# Tuning the volume per atom of La (P6_3/mmc) by uniaxial strain along y

Calculations with PBE, performed in the unnamed plane-wave code, are used to determine the uniaxial strain along y at which La (P6_3/mmc) attains a volume per atom of 37.9 Å³, within 0.2 Å³. Calculations can be carried out only at the following settings: 0, +0.52, +0.95 and +2.94 %.

A first calculation at 0 % gives a value of 37.3 Å³.

At this stage the result was too low. It is known that stretching a crystal usually gives it more volume. Accordingly, the search moved to +0.52 %, where the calculated value was 37.5 Å³.

A straight line through the last two runs reaches the target at about +1.56 %. The nearest available setting, +0.95 %, gives 37.6 Å³.

The straight line through the two most recent points crosses the target at about +2.24 %. A run at +2.94 %, the nearest available setting, gives 38.4 Å³.

For +0.95 % the result was 37.6 Å³, the closest obtained to the target of 37.9 Å³. It nevertheless lies outside the tolerance, as does the result for the other neighbouring setting, and no setting between +0.95 % and +2.94 % is available. Linear interpolation between them gives about +1.70 %.